Which of the crystals that contain yttrium reaches a wanted effective electron mass

Using SCAN in GPAW 26.7.0, I calculate the effective electron mass of 8 crystals that contain yttrium one at a time until one gives 0.43 mₑ within 0.01 mₑ. The geometries used here had been relaxed with r2SCAN in advance. From earlier calculations, I already have the minimum direct gap for every candidate:

| candidate | structure | minimum direct gap (eV) |
|---|---|---|
| Y2ScAlO6 | P4/mmm | 2.9 |
| YScIn2N4 | P4mm | 1.1 |
| YScBN3 | Imm2 | 1.1 |
| YScInN3 | Imm2 | 2.0 |
| LuYO3 | P6_3/mmc | 3.5 |
| YScGaN3 | Imm2 | 2.0 |
| YGaN2 | P3m1 | 1.4 |
| YAlO3 | cubic perovskite | 4.0 |

My choice was guided by earlier results for crystals that contain yttrium. In these, a larger minimum direct gap mostly comes with a larger effective electron mass.

1. Starting with Y2ScAlO6, I obtain an effective electron mass of 0.51 mₑ.
2. Too high, so next comes YScInN3 with a smaller minimum direct gap of 2.0 eV, giving 0.43 mₑ.

It matches the target of 0.43 mₑ, so the search ends with this crystal.